## Formation energy target across crystals that contain hafnium

Goal: among 15 crystals that contain hafnium, find one with a formation energy of −3.008 eV/atom, within 0.100 eV/atom. Formation energy is calculated one candidate at a time with revPBE in VASP 6.6.1.

Volume per atom of the candidates, from earlier calculations:

| candidate | structure | volume per atom (Å³) |
|---|---|---|
| KHf2BiO6 | Amm2 | 14.7 |
| KYHf2O6 | Amm2 | 14.3 |
| Sr2HfGeO6 | Fm-3m | 12.9 |
| Hf2Si2PI | P4mm | 20.9 |
| Hf2Si2PBr | P4mm | 18.8 |
| KLaHf2O6 | Amm2 | 14.4 |
| Hf2TaWN2 | P4mm | 14.7 |
| HfO2 | P2_1/c | 11.9 |
| Sr2ZrHfO6 | Fm-3m | 14.6 |
| Sr2HfPbO6 | Fm-3m | 15.2 |
| KScHf2O6 | Amm2 | 14.3 |
| HfMoC | P3m1 | 14.4 |
| HfAlWC | P-6m2 | 14.9 |
| HfO2 | Pca2_1 | 11.4 |
| Hf2Si2PCl | P4mm | 17.4 |

Earlier results on crystals that contain hafnium show a trend: where volume per atom is larger, formation energy is mostly higher. Candidates are chosen with this in mind. The first crystal calculated is Hf2Si2PBr, with a formation energy of −0.652 eV/atom. Result too high. Next candidate KYHf2O6, volume per atom 14.3 Å³, smaller than before. Result −3.079 eV/atom. This crystal meets the target within tolerance. The search stops here.